Screening crystals that contain tungsten for a particular basal-plane phonon-limited resistivity at 300 K

Calculations with PBEsol in the unnamed code are used to identify which of 13 crystals that contain tungsten reaches a basal-plane phonon-limited resistivity at 300 K of 7.4 μΩ cm, within 1.0 μΩ cm. The candidates are treated one at a time. The following table gives the Drude plasma energy for every candidate, taken from earlier calculations.

```
candidate,structure,Drude plasma energy (eV)
Ta3Ru2W,P4/mmm,3.942
WMoC2,P-3m1,4.220
W2SiC,P-6m2,4.216
W2Mo,I4/mmm,7.885
TiW2,CdI2 type,6.076
TaWMo,P3m1,7.288
CoW,P4/mmm,6.473
TiWN,I4_1md,3.582
W2Mo3,I4/mmm,8.044
Ta2W3,R-3m,6.197
TaWMoN3,R3,6.254
Ta3W2,I4/mmm,7.357
Ta2W,I4/mmm,7.299
```

Among crystals that contain tungsten, previous calculations indicate that a higher Drude plasma energy usually goes with a lower basal-plane phonon-limited resistivity at 300 K. This trend informs which candidate to examine next.

Beginning with W2Mo3, the basal-plane phonon-limited resistivity at 300 K is found to be 5.6 μΩ cm. Since the value is too low, the next candidate should have a lower Drude plasma energy. W2Mo, with 7.885 eV, gives 5.5 μΩ cm. The outcome for W2Mo runs against the rule of thumb and takes the value away from the target. Other factors besides the Drude plasma energy must play a part, and the search continues. Since the value is too low, the next candidate should have a lower Drude plasma energy. Ta3W2, with 7.357 eV, gives 7.8 μΩ cm. This crystal is therefore the one sought, and the search ends here.